We want the minimum direct gap of CdTe (zinc blende) to come to 1.1 eV, within 0.1 eV, and ask which pressure achieves this. The answer comes from PBEsol calculations in Elk. Only the settings 0, 2, 4 and 8 GPa are open to calculation, and no values in between can be tried.

The search opens with a run at 0 GPa, which gives 0.7 eV. An extreme setting was used first, and it produced a value below what we want. The search can only go one way from there. The next run, with 2 GPa, gives 0.8 eV. The last two points, joined by a straight line, reach the target at about 8.0 GPa. At 8 GPa, the nearest setting, the result is 1.1 eV. This is within the tolerance, and the search ends here after three runs.